Ta3VSe10 (Amm2): setting the band gap by pressure

This brief seeks the pressure that brings the band gap of Ta3VSe10 (Amm2) to 0.203 eV within 0.005 eV, using PBE in GPAW. Structures come from an earlier relaxation with r2SCAN. The available settings are limited to 0, 0.5, 1 and 1.5 GPa.

Starting at 0.5 GPa gives 0.237 eV. The value is too high. With only one run the direction is unknown, so a second run follows at 1.5 GPa, giving 0.175 eV. Drawing a straight line through the last two results gives about 1.05 GPa, so the next run is at 1 GPa, the nearest setting. It gives 0.204 eV. The result is close enough to the target, and no further runs are needed.